Target: a density of 8.29 g/cm³, within 0.20 g/cm³, among 12 crystals that contain cobalt. Candidates are calculated sequentially with PET-OMat-S in UPET.

Each candidate's mean atomic mass has already been determined and is shown in the following table.

```
candidate,structure,mean atomic mass (u)
Nb3Co3SiGe2,P-62m,69.87
CoRh,WC type,80.92
CoRhRu,I4mm,87.64
CoRu2Si6,P-3m1,47.73
HfCoIr2Si4,Pm,91.78
TiCo3,I4/mmm,56.17
CoN,zinc blende,36.47
MnFeCo2Ni2,P4mm,57.67
VFeCoSi,F-43m,48.45
MnFe2Co,R3m,56.39
Co2Cu,CdI2 type,60.47
CoPd3,C2/c,94.55
```

Among crystals that contain cobalt, a higher mean atomic mass has mostly gone with a higher density in earlier results. The search uses this to decide which candidate to try. First, HfCoIr2Si4 is calculated, giving 10.42 g/cm³. As the value exceeds the target, a crystal with a lower mean atomic mass is chosen next. This is Nb3Co3SiGe2, at 69.87 u, and the result is 8.23 g/cm³. This crystal meets the target of 8.29 g/cm³, which concludes the search after two runs.